# Selection by minimum direct gap within crystals that contain tin

Among 17 crystals that contain tin, a crystal is sought whose minimum direct gap lies within 0.09 eV of 1.29 eV. The minimum direct gap is obtained candidate by candidate from LDA calculations in CP2K.

Earlier calculations give the following values of the volume per atom for the candidates.

```
candidate,structure,volume per atom (Å³)
Si5Sn3,P-43m,24.1
SnPbO3,Amm2,13.3
SnO2,C2,25.6
Sn2Se3S,P3m1,23.8
Ge2SnTe3,Cm,27.7
SnPbSeC,P3m1,24.2
Sn2SeS,Pmn2_1,24.4
Sn3N4,I-43d,14.3
SnPb3Te4,Cmmm,31.7
SnC,R3m,15.2
Si7Sn,I-42m,20.9
Si3Ge12Sn,Pm,22.0
Si2SnC3,I-4m2,11.6
SiSnS4,P-4m2,21.7
GeSnO3,Amm2,12.8
Mg2SnO4,spinel,11.0
Ge2SnS3,P3m1,20.3
```

Among crystals that contain tin, earlier results indicate that a larger volume per atom mostly goes with a smaller minimum direct gap. The selection of candidates is guided accordingly.

1. The search started from Si2SnC3, for which the calculated minimum direct gap is 1.90 eV.
2. As the value is too high, the search moved to a larger volume per atom, taking SnC (15.2 Å³). The outcome was 2.28 eV.
3. For SnC, the rule of thumb did not hold: the result moved away from the target. Evidently more than the volume per atom is involved, and the search proceeds. As the value is too high, the search moved to a larger volume per atom, taking SiSnS4 (21.7 Å³). The outcome was 1.31 eV.

This identifies the crystal sought, and no further candidates need to be examined.